For MgTiO3 (C2/m), we searched for the biaxial strain in the (001) plane yielding a volume per atom of 10.637 Å³ within 0.030 Å³, with each run calculated at the MACE-MPA-0+D3(BJ) level in MACE. Runs can be carried out only at 0, +1, +2 and +3 %, with no intermediate settings.

A first calculation at +1 % gives a value of 10.712 Å³. With the current value too high, the choice of the next setting follows from the fact that stretching a crystal usually gives it more volume. Accordingly, 0 % is calculated next and yields 10.585 Å³. Although the target of 10.637 Å³ falls between the results for 0 % and +1 %, which are neighbours among the available settings, neither lies within the tolerance. We therefore report 0 % as the closest setting, with 10.585 Å³. A straight line through the two results crosses the target at about +0.4 %.